## Choosing the biaxial strain in the (0001) plane at which AuGe2SbTe5 (P3m1) attains a required mean nearest-neighbour distance

This section looks for the biaxial strain in the (0001) plane at which the mean nearest-neighbour distance of AuGe2SbTe5 (P3m1) comes to 2.9498 Å (to within 0.0020 Å). The calculations use rev-vdW-DF2 in VASP 6.6.1. A run may be requested at -2, -1, 0, +1 and +2 %, but not at any other setting.

A first calculation at 0 % yields 2.9393 Å.

The value so far is too low. Since stretching a crystal usually moves its atoms apart, the next setting to try is +1 %, which gives 2.9486 Å. Since this is close enough to 2.9498 Å, the search ends at this point.